## Which of the crystals of three elements has the wanted maximum zone-centre phonon frequency without LO shift?

Which of 13 crystals of three elements has a maximum zone-centre phonon frequency without LO shift of 260 cm⁻¹, within 20 cm⁻¹? We calculate the maximum zone-centre phonon frequency without LO shift with PET-MAD-S 1.6 in UPET, one candidate at a time. For each candidate we already have the volume per atom from previous calculations:

| candidate | volume per atom (Å³) |
|---|---|
| ScTaP2 (P-3m1) | 17.5 |
| TiWN (P31m) | 12.0 |
| CdHgS2 (P-4m2) | 25.8 |
| In3SbP2 (P3m1) | 28.6 |
| ZnSnN2 (R3m) | 13.6 |
| LaNbSi2 (Pmn2_1) | 19.5 |
| LiBeBi (P6_3/mmc) | 20.9 |
| ZnSnBi2 (R3m) | 34.6 |
| TaNbMo4 (Cmmm) | 16.4 |
| Sc3B5As8 (Pm) | 17.6 |
| Ti2SiGe (Pmmm) | 15.2 |
| RbHgCl3 (cubic perovskite) | 29.6 |
| La4SbP3 (Pm-3m) | 29.3 |

In earlier results for crystals of three elements, the volume per atom and the maximum zone-centre phonon frequency without LO shift mostly move in opposite directions, so a larger volume per atom points to a lower maximum zone-centre phonon frequency without LO shift. This guides the choice.

A first calculation for TiWN gives 638 cm⁻¹. Since the result is above the target, we look for a larger volume per atom. CdHgS2, at 25.8 Å³, gives 273 cm⁻¹. Since this is close enough to 260 cm⁻¹, we have found the crystal and stop here after two runs.